The density of crystals of space group Cmce: a screening study

To identify which of 15 crystals of space group Cmce has a density of 19.46 g/cm³, within 0.60 g/cm³, candidates are calculated singly with PBE in VASP. The mean atomic mass of each candidate is already known and is listed below.

| candidate | mean atomic mass (u) |
|---|---|
| Ni | 59 |
| B | 11 |
| Re | 186 |
| PbO2 | 80 |
| Ta | 181 |
| Co | 59 |
| HgH | 101 |
| Al | 27 |
| Mg | 24 |
| SnO | 67 |
| Sn | 119 |
| Cd | 112 |
| Te | 128 |
| F | 19 |
| Si | 28 |

In earlier results for crystals of space group Cmce, the density is mostly higher when the mean atomic mass is higher. This relation is used to select the next candidate.

Candidate 1 is Si, and the result is 2.76 g/cm³. The result is too low. The next candidate, Re, has a higher mean atomic mass (186 u) and gives 19.31 g/cm³. This lies inside the tolerance, which identifies this crystal as the one sought.